Finding a crystal with a wanted density among crystals of space group P3m1 that contain selenium

Which of the 14 crystals of space group P3m1 that contain selenium reaches a density of 8.1 g/cm³, within 0.1 g/cm³? We answer this by calculating candidates one at a time with PBE+D3(BJ) in GPAW 26.7.0. For each candidate we already know the mean atomic mass, as shown below.

```
candidate     mean atomic mass (u)
Ti2VSe4S2                       59
Hf3Ti2Te4Se6                   108
TiSn3Se4S4                      71
WSeS                            98
Re2SeS3                         91
WMoTe2SeS                      108
ReMo3Se2S6                      69
GaCuSb2Se5                      86
HfPtSe3S                       107
Pt3Te2Se3S                     123
Sb8Se3S                        104
Ga2TeSe                         87
AuBiSe2                        141
NbReSeS3                        76
```

We let earlier results guide the search. For crystals of space group P3m1 that contain selenium, those with a higher mean atomic mass have mostly shown a higher density. We started with Ti2VSe4S2, which gives 5.1 g/cm³. Too low. We therefore moved to a higher mean atomic mass and took Sb8Se3S, with 104 u. It yields 6.4 g/cm³. That is too low, so the next candidate should have a higher mean atomic mass. We chose Pt3Te2Se3S, whose mean atomic mass is 123 u, and it gives 9.9 g/cm³. The target lies lower, so we went to a crystal with a lower mean atomic mass: HfPtSe3S, at 107 u, which gives 8.1 g/cm³. With this value inside the tolerance, the search is complete and this crystal is the answer.